To find which of 10 films with (010) faces that contain arsenic has a minimum direct gap of 0.964 eV, within 0.050 eV, we run LDA calculations in VASP on one candidate at a time. Earlier calculations give the mean nearest-neighbour distance of each candidate:

```
candidate,crystal structure,film,mean nearest-neighbour distance (Å)
Al3GaSbAs3(010),Cm,4.1 Å,2.41
CeRhAs(010),Pnma,4.3 Å,2.44
Al2Ga2InAs5(010),Imm2,8.1 Å,2.44
AlIn2SbAs2(010),Imm2,4.3 Å,2.54
AlIn2Sb2As(010),Imm2,13.2 Å,2.60
Al3Sb2As(010),Imm2,12.7 Å,2.52
GaB2AsN2(010),Cm,7.5 Å,1.67
AlIn2As2P(010),Cm,4.1 Å,2.40
GaAl3As4(010),Cm,8.0 Å,2.41
GaIn2AsP2(010),Imm2,18.3 Å,2.42
```

Among films with (010) faces that contain arsenic, a larger mean nearest-neighbour distance mostly goes with a smaller minimum direct gap, according to earlier results. This helps us choose.

Starting with Al3GaSbAs3(010), we get a minimum direct gap of 1.727 eV. The result is above the target, so we move to a larger mean nearest-neighbour distance. The crystal AlIn2Sb2As(010), at 2.60 Å, gives 0.472 eV. From the last two results, a linear estimate gives a mean nearest-neighbour distance of about 2.53 Å. We take Al3Sb2As(010), the nearest remaining crystal at 2.52 Å, and get 0.983 eV. This crystal meets the target within the tolerance, and the search ends after three runs.